The aim is to find, among 10 crystals that contain rubidium, a crystal whose minimum direct gap is within 0.2 eV of 4.1 eV. Each candidate is calculated in turn with r2SCAN in GPAW 26.7.0. The formation energy of each candidate, known from earlier calculations, is listed below.

| candidate | formation energy (eV/atom) |
|---|---|
| RbKLiInCl6 (F-43m) | -1.906 |
| Rb2CO3 (P6_3/mcm) | -1.828 |
| Cs2RbBiH6 (Fm-3m) | -0.033 |
| Rb2NaScF6 (Fm-3m) | -3.587 |
| Cs3RbLi2In2Cl12 (R3m) | -1.957 |
| RbTlH2 (P4/mmm) | 0.166 |
| Rb2PtC2 (P-3m1) | -0.209 |
| RbNaF2 (P4/mmm) | -2.734 |
| CsRbPdBr5F (Imm2) | -1.435 |
| RbSn2P3O12 (R-3) | -2.238 |

Since earlier results for crystals that contain rubidium show that a higher formation energy mostly goes with a smaller minimum direct gap, the choice follows this trend.

Cs2RbBiH6 comes first and gives 2.4 eV. Too low. The next candidate has a lower formation energy: CsRbPdBr5F, at -1.435 eV/atom, gives 1.0 eV. CsRbPdBr5F moved away from the target despite the rule of thumb, showing that the formation energy does not decide alone. The search continues. Being too low, the result calls for a lower formation energy. Rb2NaScF6, with -3.587 eV/atom, gives 7.8 eV. A straight line through the last two results puts the target at a formation energy of about -2.416 eV/atom. Of those left, RbSn2P3O12 (-2.238 eV/atom) comes nearest and gives 4.6 eV. From the last two results, a straight line suggests a formation energy of about -2.027 eV/atom. Cs3RbLi2In2Cl12, with -1.957 eV/atom, is nearest among the rest and gives 4.0 eV. The search therefore ends here, with this crystal as the one sought.